Matching a chosen maximum atomic spin moment within a set of crystals that contain tin

We want to find, among 9 crystals that contain tin, one with a maximum atomic spin moment of 1.4 μB give or take 0.2 μB. Each candidate is calculated in turn using VASP with PBE+U. For reference, the candidates and their volumes per atom from earlier calculations are:

| candidate | structure | volume per atom (Å³) |
|---|---|---|
| EuAg2Sn3Sb | Pnma | 26.3 |
| Ba5VSn4O15 | Cmmm | 14.2 |
| YNiSn2O7 | Cmme | 12.4 |
| Mn2SnO5 | Cmcm | 12.9 |
| La3CoSnO8 | Cmcm | 15.2 |
| LiGdSn | P6_3mc | 23.9 |
| EuZn2Sn2 | P4/nmm | 24.9 |
| EuMn6Sn6 | P6/mmm | 18.2 |
| EuCo9Sn2 | I4_1/amd | 14.4 |

For crystals that contain tin, earlier calculations suggest that volume per atom and maximum atomic spin moment tend to rise together. The choice of the next candidate follows this trend. To begin, we calculate LiGdSn and obtain 7.0 μB. That is too high, so we move to a crystal with a smaller volume per atom: YNiSn2O7, at 12.4 Å³. It gives 1.3 μB. Since the value is within the tolerance, this is the crystal the search was meant to find.